Here is how I looked for the pressure that brings the density of NiAg2Sn (Heusler) to 9.95 g/cm³, within 0.05 g/cm³. All runs used PET-OMat-S in UPET. For the setting itself, the options are limited to 0, 3, 6 and 12 GPa.

I started at 0 GPa, which gave 9.42 g/cm³. With the current value too low, and given that pressure raises the density, the sensible next step was 3 GPa. It produced 9.70 g/cm³. Going by a straight line through the last two points, about 5.7 GPa should hit the target. The nearest setting, 6 GPa, gave 9.96 g/cm³. That was close enough, so the search ended after three runs.

The table that follows lists the same runs again, in the order in which they were made.

| pressure (GPa) | density (g/cm³) |
|---|---|
| 0 | 9.42 |
| 3 | 9.70 |
| 6 | 9.96 |